### Worked problem: a target density among crystals of two elements

From 14 crystals of two elements, find one with a density of 3.2 g/cm³, to within 0.4 g/cm³. Candidates are calculated singly with PBE in VASP.

Each candidate's mean atomic mass is listed here:

| candidate | structure | mean atomic mass (u) |
|---|---|---|
| Os3Cl | Cu3Au type | 151.53 |
| GeSn2 | I4/mmm | 103.35 |
| Li5Be | P-62m | 7.29 |
| Ta4Cu | Im-3m | 157.47 |
| Tl2Se | antifluorite | 162.58 |
| Al5Cu3 | Pmmm | 40.69 |
| GeSn2 | I4/mcm | 103.35 |
| Rb2N | F-43m | 61.65 |
| Ga3N2 | Pm-3m | 47.44 |
| NbC2 | Pn-3m | 38.98 |
| Hf3C4 | Cmmm | 83.36 |
| AuAs3 | Fm-3m | 105.43 |
| Si2C | Fmmm | 22.73 |
| AlAs5 | F-43m | 66.93 |

Since earlier results for crystals of two elements mostly pair a higher mean atomic mass with a higher density, this trend directs the search.

1. The search begins with GeSn2 (I4/mmm), which gives 6.9 g/cm³.
2. Since the value is too high, the search moves to a lower mean atomic mass. The choice is Rb2N (61.65 u), which gives 3.2 g/cm³.

Here the crystal meets the target of 3.2 g/cm³, and no further candidates need checking.